The question addressed here was at which shear strain between [001] and [110] the band gap of InAlSb2 (P-4m2) would equal 0.619 eV to within 0.007 eV. It was answered with PBE calculations in FLEUR. Before the properties were calculated, each structure had been relaxed at the LDA level. The grid of settings comprised 0, +1.5, +3 and +4.5 % only.

The first run, at 0 %, gave 0.695 eV. Since the result from the extreme setting used first was too high, all remaining candidates lay on one side of it. The run with +3 % followed and yielded 0.624 eV. The value was within the tolerance, and the search was complete after two runs.